### Finding a crystal with a chosen minimum direct gap among crystals that contain zirconium

The question here is which of 11 crystals that contain zirconium has a minimum direct gap of 1.295 eV, within 0.100 eV. The minimum direct gap is calculated one candidate at a time with r2SCAN+rVV10 in the unnamed plane-wave code. The following table lists the formation energy of each candidate, taken from earlier calculations.

| candidate | structure | formation energy (eV/atom) |
|---|---|---|
| ZrO2 | Pca2_1 | -3.7965 |
| ZrHfO4 | Pmmn | -3.8045 |
| BaSrZrSnO6 | F-43m | -3.1133 |
| ZrTiCo2Sb2 | P-4m2 | -0.7178 |
| ZrTiCo2Bi2 | P-4m2 | -0.3614 |
| ZrTiCo2P2 | P-4m2 | -1.0137 |
| CaZr2PbO6 | Cmmm | -3.1494 |
| ZrTiZn2O6 | R3 | -2.7720 |
| ZrPtS4 | C2/m | -1.0905 |
| ZrTiCo2As2 | P-4m2 | -0.8821 |
| ZrHf3S8 | P-3m1 | -1.8818 |

In earlier results for crystals that contain zirconium, crystals with a higher formation energy were mostly found to have a smaller minimum direct gap. This is taken into account when selecting the next candidate.

A first calculation, for BaSrZrSnO6, yields 5.170 eV.

This is too high, so a crystal with a higher formation energy is next: ZrTiCo2Bi2, whose formation energy is -0.3614 eV/atom. It gives 1.098 eV.

From a linear estimate through the last two results, the target lies near a formation energy of -0.4945 eV/atom. The closest remaining candidate is ZrTiCo2Sb2, at -0.7178 eV/atom, which gives 1.272 eV.

It matches the target of 1.295 eV within the tolerance, and the search stops after three runs.